Calculations with PBEsol (VASP 6.6.1) are used to find the strain along [0001] under uniaxial stress that brings the volume per atom of AlN (wurtzite) to 10.386 Å³, within 0.010 Å³. Calculations are available only at the following settings: -1.2, 0, +1.2 and +2.4 %.

The first run, at 0 %, gives 10.460 Å³.

The current value is too high. Since stretching a crystal usually gives it more volume, the next run uses -1.2 % and gives 10.389 Å³. This lies within the tolerance, and the search ends.